Our question is this: which pressure brings the minimum direct gap of SrZrAl2O6 (R32) to 3.64 eV, to within 0.01 eV? To find out, we run calculations with PBE in GPAW. Before these calculations, the crystal structures had been relaxed with a different method, PBEsol. For this question, the runs are limited to 0, 4, 8, 12 and 16 GPa. Other settings cannot be computed here.

Our first run is at 12 GPa. It gives 3.68 eV.
This value is above the target. With only one run, we cannot yet tell which direction helps, so we try 16 GPa next and get 3.70 eV.
The linear estimate from the last two runs is about 4.0 GPa. The closest setting we can use is 4 GPa, which gives 3.62 eV.
Following a straight line through the last two runs, the target should be at about 7.0 GPa. So we try 8 GPa, the nearest available setting, and get 3.65 eV.
This falls within the tolerance, so the search is finished.